The question is which of 12 films that contain sulfur has an ionisation energy of 5.53 eV, within 0.07 eV. The ionisation energy is calculated with PBEsol in Quantum ESPRESSO 7.5, one candidate at a time. Earlier calculations give the mean nearest-neighbour distance of each candidate, as listed in the table below.

| candidate | crystal structure | film | mean nearest-neighbour distance (Å) |
|---|---|---|---|
| CsSO2F(010) | Pnma | 12.6 Å | 1.8545 |
| CsKS(110) | half-Heusler | 8.2 Å | 3.2383 |
| CuAsS(010) | Pnma | 5.6 Å | 2.1922 |
| Hf2Ti2SO7(100) | – | 8 Å, S at the surface | 1.9353 |
| Cu2S(001) | P4_32_12 | 7.8 Å | 2.2014 |
| Zn2Cd3Se2S3(11-20) | R3m | 6.1 Å | 2.3790 |
| MgCd2S3(11-20) | P3m1 | 4.1 Å | 2.4091 |
| ZnBe3Se2S2(11-20) | R3m | 5.4 Å | 2.1221 |
| CdPbS2(10-10) | R-3m | 6.9 Å | 2.5770 |
| Cd2SeS(11-20) | R-3m | 3.9 Å | 2.5120 |
| Pb4TeSe2S(100) | C2/m | 21.3 Å | 2.8996 |
| Zn2BeS3(11-20) | P3m1 | 3.7 Å | 2.1238 |

Among films that contain sulfur, a larger mean nearest-neighbour distance has generally gone together with a lower ionisation energy in earlier results, which helps to decide which candidate to try.

1. The search opens with Zn2Cd3Se2S3(11-20), for which the result is 5.80 eV.
2. Since the result lies above the target, the next candidate should have a larger mean nearest-neighbour distance. The crystal MgCd2S3(11-20), with 2.4091 Å, gives 6.22 eV.
3. For MgCd2S3(11-20) the result departed from the target against expectation, showing that the mean nearest-neighbour distance is only part of the picture. The search carries on from here. To bring the result down, a crystal with a larger mean nearest-neighbour distance is needed, and CdPbS2(10-10), with a mean nearest-neighbour distance of 2.5770 Å, gives 5.50 eV.

With this the result falls inside the tolerance, which identifies the crystal that was looked for.